Target: an elastic constant C12 of 126.70 GPa, within 4.00 GPa, among 11 crystals of space group R3c. Method: SevenNet-0+D3(BJ) in SevenNet, one candidate per run.

The following values of volume per atom come from earlier calculations on the candidates.

```
candidate  volume per atom (Å³)
LiNbO3                   10.760
CdTiO3                   11.489
MgTiO3                   10.290
NaTaS3                   21.121
NaVS3                    19.549
AlInO3                   10.326
NaNbO3                   12.236
NaSbS3                   22.632
NaNbS3                   21.627
ZrCdO3                   13.290
HfCdO3                   12.869
```

The choice of candidates is guided by a trend seen in earlier results for crystals of space group R3c: where the volume per atom is larger, the elastic constant C12 is mostly lower.

Starting with NaNbO3, the calculated elastic constant C12 is 78.11 GPa. Since the value is too low, the next crystal should have a smaller volume per atom. The choice is MgTiO3, at 10.290 Å³, and it yields 126.80 GPa. This crystal is the one that was looked for, so the search ends here.